This report covers a search among 13 crystals that contain gallium for a maximum zone-centre phonon frequency without LO shift of 210 cm⁻¹ within 20 cm⁻¹. Each candidate is calculated separately with MACE-MPA-0 in MACE 0.3.16. The bulk modulus of each candidate is known from earlier calculations and is listed below.

<table>
<tr><th>candidate</th><th>structure</th><th>bulk modulus (GPa)</th></tr>
<tr><td>Ca2GaAgTe4</td><td>I-42m</td><td>30</td></tr>
<tr><td>GaInBi2O6</td><td>R3</td><td>130</td></tr>
<tr><td>Li3Ga</td><td>Fm-3m</td><td>22</td></tr>
<tr><td>GdGaGe</td><td>P-6m2</td><td>76</td></tr>
<tr><td>GaInTe2</td><td>P4/mmm</td><td>44</td></tr>
<tr><td>NaSrGa6</td><td>P4/mmm</td><td>35</td></tr>
<tr><td>Li3AlGa2O6</td><td>P-31m</td><td>125</td></tr>
<tr><td>AlGa4Sb5</td><td>Imm2</td><td>50</td></tr>
<tr><td>Al4Ga2As5P</td><td>Cm</td><td>80</td></tr>
<tr><td>AlGaAu</td><td>P4mm</td><td>69</td></tr>
<tr><td>AlGaIn3Sb5</td><td>Cm</td><td>44</td></tr>
<tr><td>Ga7AsP6</td><td>Imm2</td><td>79</td></tr>
<tr><td>Sc2GaN3</td><td>P-3m1</td><td>203</td></tr>
</table>

Guiding rule, from earlier results for crystals that contain gallium: the bulk modulus and the maximum zone-centre phonon frequency without LO shift mostly rise together, so a higher bulk modulus points to a higher maximum zone-centre phonon frequency without LO shift.

1. The search begins with AlGa4Sb5, for which the result is 284 cm⁻¹.
2. This is too high, so a crystal with a lower bulk modulus is next: Ca2GaAgTe4, with 30 GPa. It gives 179 cm⁻¹.
3. A straight line through the two latest points meets the target near a bulk modulus of 36 GPa, so NaSrGa6 (35 GPa) is chosen. Result: 220 cm⁻¹.

That matches the target of 210 cm⁻¹, so this crystal is the one sought. The search is complete after three runs.